The biaxial strain in the (0001) plane is sought at which MgZnSe2 (P3m1) has an in-plane stress of 0.85 GPa, within 0.20 GPa, using calculations with PET-OMAD-S+D3(BJ) in UPET. Runs could be performed at -1.6, -0.8, +0.8 and +1.6 % and at no other settings.

The initial run at -1.6 % yields -1.65 GPa. Since more stretching needs more tensile stress and the present value is too low, -0.8 % is the natural next setting. It yields -0.80 GPa.

By a linear estimate from the last two runs, the target lies at about +0.75 %. The nearest setting, +0.8 %, yields 0.75 GPa. This lies within the tolerance, and the search ends after three runs.

All runs are collected in the table below, in chronological order.

```
strain (%)  in-plane stress (GPa)
-1.6                        -1.65
-0.8                        -0.80
0.8                          0.75
```